**Data for WMo5N6 (C2/m): uniaxial stress against strain along [010] under uniaxial stress**

For WMo5N6 (C2/m), the strain along [010] under uniaxial stress is to be found at which the uniaxial stress equals -3.904 GPa to within 0.800 GPa. The question is answered by calculations with PET-OMAD-S, using UPET 0.3.1. No settings other than -2, -1, +1 and +2 % were considered in the calculations.

First, a run at -2 % is performed, giving -8.935 GPa.

The next run used -1 %, which gave -4.191 GPa. This setting was chosen on the side indicated by physics, since more stretching needs more tensile stress and the preceding value was too low. This value lies within the tolerance, so the search was concluded after two runs.